This search seeks the strain along [111] under uniaxial stress at which the uniaxial stress of GaP (zinc blende) equals 3.2 GPa within 0.3 GPa, computed with LDA in GPAW 26.7.0. Calculations are available only at -2, -1, +1 and +2 %.

Starting at -1 % gives -1.6 GPa.
The result so far is too low. Given that more stretching needs more tensile stress, +1 % is run next and yields 1.6 GPa.
A linear estimate from the last two runs points to about +2.0 %. We run the nearest setting, +2 %, and obtain 3.2 GPa.
This meets the target of 3.2 GPa within tolerance, ending the search after three runs.